### Which biaxial strain in the (11-20) plane gives GaInN2 (P3m1) the wanted strain normal to the plane

The task is to find the biaxial strain in the (11-20) plane that gives GaInN2 (P3m1) a strain normal to the plane of 2.2 % within 0.3 %. Each run is an AM05 calculation in SIESTA 5.4.2. The set of possible settings is fixed: -3, -1.5, +1.5 and +3 %.

I started at +3 %, which gives -2.0 %. So far the value is too low. The next setting follows from the fact that a crystal that is stretched in a plane usually gets thinner across it, which points to +1.5 %. Its result is -1.1 %. Drawing a straight line through the last two results gives roughly -4.0 %. The next run is at -3 %, the nearest available setting, and gives 2.8 %. Since the results at -3 % and +1.5 % bracket the target, I ran -1.5 % next, which lies between them. It gives 1.3 %. No available setting hits 2.2 % within the tolerance. The target falls between -3 % and -1.5 %, and of these -3 % comes closest with 2.8 %. Linear interpolation between them puts the target at roughly -2.4 %.